**Target density: a search over crystals that contain tin**

We search 17 crystals that contain tin for a density of 7.138 g/cm³, within 0.100 g/cm³. Each candidate is calculated in turn with PET-MAD-S 1.6 in UPET. Known values of the mean atomic mass for all candidates:

```
candidate     structure  mean atomic mass (u)
CdSn4Te3S2         I4mm                103.42
Si6SnC7             R3m                 26.52
SnPbB12          P4/mmm                 32.55
Ge2SnSe3          P-3m1                 83.48
Mo6SnS8             R-3                 63.39
Si8Ge6Sn3Pb3         Pm                 81.91
Si2Ge5Sn          P-42m                 67.25
Cu4SiSn3P8           C2                 55.39
SiSnPbC              Cm                 91.50
Li8SnO6          P6_3cm                 18.01
Ge3Sn              C2/m                 84.15
ZnSnN2           Pca2_1                 53.03
GeSnO4             Cmmm                 42.56
GeSn2N4           I-42d                 52.30
GeSnSeS3             P1                 61.08
Si5Ge2SnC4         P3m1                 37.70
Mg4CuAu3Sn4       P-43m                102.21
```

In earlier results for crystals that contain tin, mean atomic mass and density mostly rise together. We pick candidates with this in mind.

A first calculation on Si6SnC7 gives 3.946 g/cm³. This is too low. A crystal with a higher mean atomic mass is next: Ge3Sn, with 84.15 u. It gives 5.342 g/cm³. Too low. Next is Mg4CuAu3Sn4, whose mean atomic mass is higher at 102.21 u. The result is 7.845 g/cm³. From a straight line through the last two points, the target lies near a mean atomic mass of 97.11 u. We take SiSnPbC, at 91.50 u, and get 7.152 g/cm³. This crystal is the one that was looked for.